### Search among elemental crystals for a target Fermi velocity

Among 10 elemental crystals, the one with a Fermi velocity of 8.57 ×10⁵ m/s, within 0.40 ×10⁵ m/s, is sought. The Fermi velocity is calculated with rVV10 in VASP for one candidate at a time. For each candidate, the volume per atom obtained in earlier calculations is shown below.

| candidate | structure | volume per atom (Å³) |
|---|---|---|
| Au | fcc | 18.665 |
| Cu | fcc | 12.178 |
| Fe | fcc | 10.725 |
| Ni | fcc | 11.067 |
| Ta | P6/mmm | 19.061 |
| Ag | C2/m | 18.145 |
| Mo | bcc | 16.189 |
| W | bcc | 16.529 |
| Fe | bcc | 11.446 |
| Tc | fcc | 14.875 |

Candidates are selected using a trend found in earlier results for elemental crystals: those with a larger volume per atom mostly have a higher Fermi velocity.

The calculation of Ag is carried out first and gives 13.86 ×10⁵ m/s.

A smaller volume per atom is sought in the next candidate because the last result lies above the target. This leads to Ni, with 11.067 Å³, which gives 2.81 ×10⁵ m/s.

A linear estimate from the last two results places the target near a volume per atom of 14.757 Å³. The closest remaining candidate is Tc, at 14.875 Å³, which yields 6.50 ×10⁵ m/s.

Drawing a straight line through the last two points, the target should sit near a volume per atom of 17.011 Å³. W is nearest among those left, with 16.529 Å³, and comes out at 7.79 ×10⁵ m/s.

The search was concluded without a match after four runs. Based on the results obtained and the rule used to guide the search, the sought crystal is expected to have a volume per atom between 16.529 Å³ and 18.145 Å³, but none of the untried candidates falls within this range. The closest result was obtained for W, with 7.79 ×10⁵ m/s.